Calculations with HSE06 in the unnamed plane-wave code are used to find the shear strain between [110] and [001] at which the mean nearest-neighbour distance of MnIr (P4/mmm) equals 2.6953 Å to within 0.0050 Å. Only the settings 0, +1.8, +3.6 and +5.4 % were available for the runs.

A first run is made at +1.8 % and gives 2.6846 Å. The value is too low. Which way to move is not yet known from one run, so +5.4 % is tried next and gives 2.6359 Å. Since the last step moved away from the target, the search turns to 0 % on the other side, giving 2.7085 Å. Between the neighbouring settings 0 % and +1.8 %, the results bracket the target of 2.6953 Å without either falling inside the tolerance. The search therefore finds no suitable setting. Closest is +1.8 %, which gives 2.6846 Å, and a straight line between the two results meets the target at about +1.0 %.

The table below lists all runs described above, in the order in which they were carried out.

```json
[
  {"strain (%)": 1.8, "mean nearest-neighbour distance (Å)": 2.6846},
  {"strain (%)": 5.4, "mean nearest-neighbour distance (Å)": 2.6359},
  {"strain (%)": 0, "mean nearest-neighbour distance (Å)": 2.7085}
]
```